This section asks which of 9 crystals of space group Pm reaches a formation energy of −0.2082 eV/atom, to within 0.0200 eV/atom. Candidates are calculated one by one with LDA in CP2K 2026.2. The table below lists the mean nearest-neighbour distance for each candidate. The values come from earlier calculations.

```
candidate	mean nearest-neighbour distance (Å)
Al4TeSeS2	2.35
LaIn4Bi3O12	2.18
Ga4TeSeS2	2.36
GeSnTe2	2.88
Zn2CdHgSe4	2.47
In4TeSeS2	2.59
In4SeS3	2.53
Bi2Sb6Te6SeS5	2.86
TiMoTe2Se2	2.58
```

For crystals of space group Pm, earlier results link mean nearest-neighbour distance and formation energy. Those with a larger mean nearest-neighbour distance mostly have a higher formation energy. This relation guides the choice.

The search starts with GeSnTe2, which gives −0.1356 eV/atom.

Since the result is too high, Bi2Sb6Te6SeS5 is chosen next for its smaller mean nearest-neighbour distance of 2.86 Å. It yields −0.2145 eV/atom.

The search concludes with Bi2Sb6Te6SeS5. Its result of −0.2145 eV/atom meets the target of −0.2082 eV/atom.